This section determines the biaxial strain in the (001) plane that gives GaInP2 (P-4m2) an elastic constant C33 of 105.8 GPa, within 1.0 GPa, from PBEsol calculations in Quantum ESPRESSO 7.5. The available settings are limited to -2, -1, 0, +1 and +2 %.

A first run at -1 % gives a value of 120.6 GPa. The value exceeds the target. To find the direction, we run a second calculation at -2 %, which gives 128.7 GPa.

The last two runs define a straight line that meets the target at about +0.8 %. We therefore calculate at +1 %, the nearest option, which gives 105.5 GPa. This value is within the tolerance, which ends the search.